# Identification of a crystal with a given band gap among crystals of three elements

The target is a band gap of 3.700 eV, with a tolerance of 0.100 eV, and the candidates are 12 crystals of three elements. Their band gap is calculated individually with HSE06 in the unnamed plane-wave code. The geometries on which these values rest were obtained by relaxation with PBEsol.

The mean atomic mass of each candidate is already known and is listed in the following table.

| candidate | mean atomic mass (u) |
|---|---|
| Zr3Si3N8 (P-6) | 33.57 |
| Ni2AsBr (P-4m2) | 68.05 |
| ZrSi3O8 (P3m1) | 25.29 |
| TiNiO3 (R-3) | 30.91 |
| ZrTiO4 (Pmma) | 33.85 |
| Ta3NbO10 (Amm2) | 56.84 |
| ScGa2N3 (Imm2) | 37.74 |
| Ga2HgSe2 (C2/m) | 99.60 |
| ZnCu2O4 (I4_1/amd) | 36.64 |
| Mn4Co3Ni (P4/mmm) | 56.91 |
| CsSnBr3 (cubic perovskite) | 98.27 |
| InFeO3 (R32) | 43.73 |

Within crystals of three elements, those with a higher mean atomic mass have in earlier results mostly shown a smaller band gap. The next candidate is chosen with this in mind. The first candidate is ZrTiO4, whose band gap comes out as 3.575 eV. Since the value is too low, the search moves to a lower mean atomic mass and takes TiNiO3 (30.91 u), which yields 3.707 eV. The crystal thus meets the target of 3.700 eV, and no further candidate is examined.